Which of 12 crystals of space group P3m1 has a minimum optical phonon frequency of 131.14 cm⁻¹, within 4.00 cm⁻¹? We calculate the minimum optical phonon frequency one candidate at a time with PET-OMat-S in UPET.

The table below lists the bulk modulus for each candidate, taken from earlier calculations.

\begin{tabular}{lr}
\hline
candidate & bulk modulus (GPa) \\
\hline
Al3NiCuRu & 155.00 \\
Al3In3PN5 & 127.63 \\
Al2GaSbAs2 & 55.63 \\
TiTaVC3 & 275.12 \\
AlWCN & 208.38 \\
LiAlS2 & 41.09 \\
CaMg2AsP & 52.01 \\
Co5NiAg6 & 123.59 \\
Al2In4Sb3As3 & 45.46 \\
Sn2PbTe2Se & 29.05 \\
CuAuPd2 & 151.05 \\
AlGaIn4N6 & 133.57 \\
\hline
\end{tabular}

Among crystals of space group P3m1, a higher bulk modulus has mostly gone with a higher minimum optical phonon frequency in earlier results, and this guides which candidate we try. For Al3In3PN5, the first crystal calculated, the minimum optical phonon frequency is 47.32 cm⁻¹. The result is below the target, which points to a crystal with a higher bulk modulus. For AlWCN, with a bulk modulus of 208.38 GPa, the value obtained is 114.63 cm⁻¹. That's too low, so next is a crystal with a higher bulk modulus: TiTaVC3, at 275.12 GPa. It gives 134.48 cm⁻¹. That matches the target within the tolerance. This crystal is the one we were looking for.